Our task is to find the strain along [1-100] under uniaxial stress at which TlSbPF (R3m) has a mean nearest-neighbour distance of 2.5953 Å, within 0.0010 Å. Calculations with rev-vdW-DF2, run in Quantum ESPRESSO, will answer it. The choice is restricted to -1.5, -0.75, 0, +0.75 and +1.5 %, since these are the only settings at which a run can be made.

At −0.75 %, the starting point, the result is 2.5993 Å. So far the value is too high. Physics gives a clear hint here: stretching a crystal usually moves its atoms apart. Following that hint, we move to −1.5 % and obtain 2.5923 Å. Here the search cannot succeed. The target of 2.5953 Å falls between the results for the adjacent settings −1.5 % and −0.75 %, and neither is within the tolerance. The nearer result belongs to −1.5 % and is 2.5923 Å. A straight-line estimate puts the target at about −1.18 %.